Finding a crystal with a chosen mean nearest-neighbour distance among crystals that contain tungsten

Among 14 crystals that contain tungsten, one with a mean nearest-neighbour distance of 2.75 Å (tolerance 0.02 Å) is sought. Candidates are calculated one after the other with PBEsol in GPAW. Each candidate's mean atomic mass, which is known beforehand, is given below.

```
candidate   structure  mean atomic mass (u)
AlIr2W        Heusler                 148.8
Ni8W           I4/mmm                  72.6
Ta3W2C5          C2/m                  97.1
TiWSi4           Amm2                  57.3
WN             P6_3mc                  98.9
RuW7            Im-3m                 173.5
Zr2Al12WMo       Pmmm                  49.1
Hf3W2Si3     P6_3/mcm                 123.4
Zr3WSi2Ge2         Pm                  82.4
VW               Cmmm                 117.4
Nb2W2Mo            Cm                 129.9
WMo7N8           P3m1                  60.5
NbW              Cmme                 138.4
V2W3N5          P-6m2                  72.3
```

Earlier results for crystals that contain tungsten show that those with a higher mean atomic mass mostly have a larger mean nearest-neighbour distance. This guides the choice of the next candidate.

The first candidate is Hf3W2Si3, and its mean nearest-neighbour distance comes out as 2.64 Å.

To bring the value up, we go to a higher mean atomic mass. The candidate NbW, at 138.4 u, gives 2.73 Å.

This is the crystal that was looked for, so the search ends here.